**Finding a crystal with a target transverse speed of sound among crystals of the CsCl type**

Which of 15 crystals of the CsCl type has a transverse speed of sound of 1.601 km/s, within 0.070 km/s? We calculate the transverse speed of sound of one candidate at a time with PET-OMat-S in UPET.

The following table gives the known mean atomic mass of each candidate.

| candidate | mean atomic mass (u) |
|---|---|
| GdZn | 111 |
| YZn | 77 |
| InCo | 87 |
| MnRh | 79 |
| MnCo | 57 |
| ScCu | 54 |
| LaAg | 123 |
| FeSn | 87 |
| LiIn | 61 |
| InPt | 155 |
| VRu | 76 |
| YAg | 98 |
| MgAg | 66 |
| RuSi | 65 |
| CaHg | 120 |

The search draws on a trend in earlier results for crystals of the CsCl type. Those with a higher mean atomic mass mostly show a lower transverse speed of sound. For RuSi, the first candidate, the calculation returns 3.728 km/s. That is too high, so we pick a crystal with a higher mean atomic mass: InPt, with 155 u. It gives 1.371 km/s. Too low. We turn to LaAg, whose mean atomic mass is lower at 123 u, and obtain 1.619 km/s. That matches the target of 1.601 km/s, and the search ends after three runs.